What we want is the share of Ga replaced by In at which Al4Ga3As6P (Cm) has a lattice parameter c of 12.074 Å, give or take 0.020 Å. To find it, we run MACE-MPA-0 calculations in MACE. Our options for the calculation are 0, 33.3, 66.7 and 100 %. Any answer has to be one of these.

First we try 100 %, which gives 12.483 Å. Look at where we started: an end of the range, and the value was already too high. Only one direction is left, so we go to 66.7 %, which gives 12.387 Å. Right direction, but not far enough yet. Next is 0 %, further along, with 12.086 Å. Here the result is inside the tolerance, and the search is done after three runs.